Selection of a crystal with a target bulk modulus from crystals that contain antimony

The aim is to identify which of 12 crystals that contain antimony has a bulk modulus of 77.2 GPa within 1.0 GPa. Candidates are calculated one after another with PET-OMAD-S+D3(BJ) in UPET 0.3.1. The following table lists the mean nearest-neighbour distance of every candidate, as known from earlier calculations.

```
candidate,structure,mean nearest-neighbour distance (Å)
In6SbAs4P,Pm,2.59
Ga6SbAsP4,Cm,2.36
AlGa2Sb3,C222_1,2.62
Ga2SbAs,P-4m2,2.49
Ga2In2SbAsP2,Cm,2.45
BiSbSe3,R3m,2.83
Al2SbAs,Ima2,2.49
Ta3SbO10,Pm,1.92
Al3GaSbAs2P,Pm,2.42
Al2In2SbAs2P,P1,2.46
Al2BSbAs2,I-4m2,2.33
Sb2TeSeS,R3m,2.79
```

The choice of candidates is guided by earlier results for crystals that contain antimony, in which a larger mean nearest-neighbour distance mostly goes with a lower bulk modulus.

1. For Ga2In2SbAsP2, the first candidate, the calculated bulk modulus is 62.6 GPa.
2. This result is below the target, so a crystal with a smaller mean nearest-neighbour distance is taken next: Ga6SbAsP4, whose mean nearest-neighbour distance is 2.36 Å. It gives 75.2 GPa.
3. A linear estimate from the last two results places the target near a mean nearest-neighbour distance of 2.35 Å. The closest remaining candidate is Al2BSbAs2, at 2.33 Å, which yields 77.2 GPa.

The search ends here, since this crystal reaches the target of 77.2 GPa within the tolerance after three runs.